Locating the biaxial strain in the (0001) plane at which CoPd (R-3m) attains a required volume per atom

To identify the biaxial strain in the (0001) plane giving a volume per atom of 12.69 Å³ (tolerance 0.02 Å³) for CoPd (R-3m), we performed PBEsol calculations in VASP at several settings. Runs are available at -2.25, -1.5, -0.75 and 0 % and at no other settings.

A calculation at 0 % gives a value of 12.74 Å³. Because stretching a crystal usually gives it more volume, a result that is too high points towards −1.5 %. The calculation at that setting gives 12.50 Å³. As the target falls between the results for −1.5 % and 0 %, the next run was placed at −0.75 %. The value obtained is 12.62 Å³. The search ends without a setting inside the tolerance. The results for −0.75 % and 0 %, which are neighbours in the list of available settings, bracket the target of 12.69 Å³. The nearer result is that for 0 %, namely 12.74 Å³, and a straight line between the two would meet the target at about −0.31 %.